### Selecting among crystals that contain gallium by volume per atom

Among 11 crystals that contain gallium, one with a volume per atom of 12.80 Å³ is wanted, to within 0.70 Å³. The volume per atom is obtained for each candidate in turn with LDA, using CP2K 2026.2.

For every candidate, the mean atomic mass is known in advance:

| candidate | mean atomic mass (u) |
|---|---|
| AlGaIn2As2P2 (Pmm2) | 67.3 |
| Y6ScGaN8 (C2/m) | 47.5 |
| GaAg2BS4 (I-4) | 53.1 |
| Ga3In3SbAs5 (Cm) | 87.5 |
| Al2GaP3 (P3m1) | 36.1 |
| Y6GaPbB2 (P4/mmm) | 83.2 |
| Ga7InTe3Se5 (P3m1) | 86.3 |
| ScGaN2 (C2/m) | 35.7 |
| Ga2AsP (P-4m2) | 61.3 |
| ScAl2Ga2N5 (C2/m) | 30.8 |
| GaN (rock salt) | 41.9 |

Earlier results for crystals that contain gallium show that those with a higher mean atomic mass mostly have a larger volume per atom. This trend, which holds for crystals that contain gallium, guides the choice of candidates. For AlGaIn2As2P2, the first candidate, the volume per atom comes out at 23.49 Å³. The result is above the target, which points to a crystal with a lower mean atomic mass. ScAl2Ga2N5, whose mean atomic mass is 30.8 u, gives 9.16 Å³. A straight line through the last two results puts the target at a mean atomic mass of about 40.1 u. Of the candidates left, GaN comes closest (41.9 u), and it gives 9.28 Å³. Too low, so the search moves to a higher mean atomic mass. GaAg2BS4, at 53.1 u, yields 17.85 Å³. Joining the last two results by a straight line gives a mean atomic mass of about 46.5 u for the target. Y6ScGaN8, with 47.5 u, is the closest of those remaining and gives 13.02 Å³. The search therefore ends here, after five runs, with this crystal as the answer.